# Finding the biaxial strain in the (110) plane that gives Ti4CoNiCu2 (P4mm) a chosen density

Using EAM in LAMMPS 22 Jul 2025, I searched for the biaxial strain in the (110) plane at which Ti4CoNiCu2 (P4mm) has a density of 6.14 g/cm³, with a tolerance of 0.01 g/cm³. For this part of the report, the only settings that could be modelled were 0, +1.2, +2.4 and +3.6 %.

A first run was made at 0 %, and the result is 6.23 g/cm³.

It is known that stretching a crystal usually lowers its density. As the result up to this point was too high, this pointed towards +1.2 %, which gave 6.14 g/cm³. This is close enough to 6.14 g/cm³ to meet the tolerance, and so the search ended.